### Finding the pressure at which Sr2ZrTiO6 (P4/mmm) reaches the wanted lattice parameter c

This report tracks a search for the pressure that brings the lattice parameter c of Sr2ZrTiO6 (P4/mmm) to 4.017 Å within 0.002 Å, using PBEsol in Quantum ESPRESSO. Only the settings 0, 2, 4 and 6 GPa are available for runs.

Run 1 at 0 GPa gives 4.034 Å. So far the result is too high, and pressure usually shortens the lattice parameters. The search therefore moves to 4 GPa, giving 4.004 Å.

A straight line through the last two runs reaches the target at about 2.3 GPa. The nearest available setting, 2 GPa, gives 4.018 Å. The target, 4.017 Å, is met within tolerance. Search complete.